This search targets a density of 5.130 g/cm³, within 0.007 g/cm³, for Ti2CN (R-3m). The variable is the strain along [1-100] under uniaxial stress, and PBE calculations in VASP 6.6.1 supply each value. We restrict the runs to -2.4, -1.2, 0, +1.2 and +2.4 %, and no intermediate settings are computed.

At -2.4 %, the first calculation yields 5.187 g/cm³. The current result is too high, and stretching a crystal usually lowers its density. The next run therefore uses -1.2 % and yields 5.152 g/cm³. From the last two runs, a linear estimate gives about -0.4 %. The nearest setting we can use is 0 %, which yields 5.116 g/cm³. No available setting meets the target. The target of 5.130 g/cm³ lies between the results for -1.2 % and 0 %, which are neighbours, and 0 % comes closest with 5.116 g/cm³. Linear interpolation between them places the target near -0.5 %.